### Search for the share of Ga replaced by In that sets the lattice parameter c of AlGaAsP (R3m)

This section searches for the share of Ga replaced by In that gives AlGaAsP (R3m) a lattice parameter c of 6.97 Å, with a tolerance of 0.01 Å. All runs use PBEsol, as implemented in ABINIT. The available settings are limited to 0, 33.3, 66.7 and 100 %.

The first run, at 100 %, gives 7.06 Å. The value from the first run, at the end of the range, is too high. The search therefore continues on the one remaining side with 33.3 %, which yields 6.89 Å. The last two runs, joined by a straight line, point to about 65 %. At 66.7 %, the nearest available setting, the result is 6.97 Å. The result lies within the tolerance, so the search stops here.